Screening crystals of space group Pmm2 that contain nitrogen by density of states near the Fermi level

Target: a density of states near the Fermi level of 0.50 states/eV per atom, within 0.02 states/eV per atom. Candidates: 14 crystals of space group Pmm2 that contain nitrogen. Method: PBEsol in Quantum ESPRESSO 7.5, one candidate per run.

The table lists the mean nearest-neighbour distance for each candidate, taken from earlier calculations.

| candidate | mean nearest-neighbour distance (Å) |
|---|---|
| GaIn3SbN3 | 2.18 |
| AlGaAsN | 2.09 |
| TaNbN2 | 2.21 |
| VWN2 | 2.10 |
| AlIn3SbN3 | 2.14 |
| NbVCN | 1.98 |
| YTlCdN2 | 2.43 |
| NbW3C2N2 | 2.18 |
| HfTa2NbN4 | 2.21 |
| RuWCN | 2.14 |
| NbRuN2 | 2.12 |
| TiMoN2 | 2.13 |
| In4AsN3 | 2.22 |
| NbMoN2 | 2.19 |

The choice draws on earlier results for crystals of space group Pmm2 that contain nitrogen: there, a larger mean nearest-neighbour distance usually comes with a lower density of states near the Fermi level. The first run, on GaIn3SbN3, yields 0.14 states/eV per atom. Since the result lies below the target, NbVCN comes next, with a smaller mean nearest-neighbour distance of 1.98 Å. Its value is 0.51 states/eV per atom. That matches the target of 0.50 states/eV per atom, so this is the crystal sought. The search ends after two runs.